Calculations with PET-MAD-S 1.6 in UPET determine the biaxial strain in the (001) plane that brings the volume per atom of Hf4CN3 (Pm-3m) to 11.938 Å³ within 0.020 Å³. Runs are possible only at -1, -0.5, 0, +0.5 and +1 %.

Starting at 0 %, the result is 11.850 Å³. The result is too low, and stretching a crystal usually gives it more volume. The search therefore continues with +1 %, giving 12.049 Å³. A straight line through the last two runs reaches the target at about +0.44 %. The nearest available setting, +0.5 %, gives 11.948 Å³. That matches 11.938 Å³ within tolerance, and the search stops here, after three runs.